On the thickness of a film with (001) faces required for a given surface energy of NiB (Cmcm)

The aim is to find the thickness of a film with (001) faces at which the surface energy of NiB (Cmcm) equals 1.985 J/m², within a tolerance of 0.010 J/m². The calculations use SevenNet-l3i5 in SevenNet 0.13.0. The set of settings at which calculations were possible is limited to 5.9, 7.4, 8.9 and 10.4 Å.

The starting point is 5.9 Å, for which the calculation returns 2.203 J/m². A value that is too high at an extreme setting leaves only one direction open. Accordingly, 8.9 Å was examined next, and it gave 1.984 J/m². The target is thus reached within the tolerance, and the search ends here.